Reaching a target lattice parameter a in Al3Cu (C2/m) by varying the share of Al replaced by Ga

Goal: a lattice parameter a of 9.0829 Å for Al3Cu (C2/m), within 0.0040 Å, by choosing the share of Al replaced by Ga. Method: MACE-MPA-0, run in MACE 0.3.16. Runs are available only at 0, 2.08, 3.33 and 5.56 %.

The search starts at 5.56 %, which gives 9.0082 Å. The first run used an extreme setting. Its value is too low. Only settings on one side remain. The next run uses 3.33 %. It gives 9.0428 Å. A linear estimate from the last two runs points to about 0.7 %. The closest setting we can use is 0 %. The result there is 9.0849 Å. This falls within the tolerance. No further runs are needed.

The runs above are summarized in the table below. They appear in the order in which they were made.

| share replaced (%) | a (Å) |
|---|---|
| 5.56 | 9.0082 |
| 3.33 | 9.0428 |
| 0 | 9.0849 |